Among 16 crystals that contain cadmium, I looked for one with a minimum direct gap of 1.655 eV within 0.080 eV, calculating the minimum direct gap with B3LYP in VASP 6.6.1 for one candidate at a time. Before these calculations, I had relaxed all structures with PBE.

The candidates and their known mean atomic masses are shown in the table below.

\begin{tabular}{lr}
\hline
candidate & mean atomic mass (u) \\
\hline
ZnCd3S4 (P-43m) & 66.4 \\
ZnCd3O4 (P-43m) & 58.3 \\
ZnCd3Te4 (P-43m) & 114.1 \\
ZnCd3Se4 (P-43m) & 89.8 \\
KCdCO3F (P-6m2) & 32.9 \\
HgCdTe2 (P-4m2) & 142.1 \\
CdZnS2 (P3m1) & 60.5 \\
CdHgS2 (P3m1) & 94.3 \\
MgCdS2 (P3m1) & 50.2 \\
Cd3Te2S (I-4m2) & 104.1 \\
ZnCdTeSe (Pmm2) & 96.1 \\
Zn4CdS5 (I-4m2) & 53.4 \\
Cd2TeSe (R3m) & 107.8 \\
ZnCdO2 (R3m) & 52.4 \\
ZnCdO2 (Pmc2\_1) & 52.4 \\
MgCdSeS (P3m1) & 61.9 \\
\hline
\end{tabular}

Among crystals that contain cadmium, a higher mean atomic mass has in earlier calculations mostly gone together with a smaller minimum direct gap, and I relied on this to choose the next candidate.

The first candidate was CdZnS2, for which I obtained a minimum direct gap of 2.736 eV. That is too high. Moving to a higher mean atomic mass, I calculated ZnCdTeSe, whose mean atomic mass is 96.1 u, and found 1.617 eV. This matches the target of 1.655 eV within the tolerance, so the search ended here after two runs.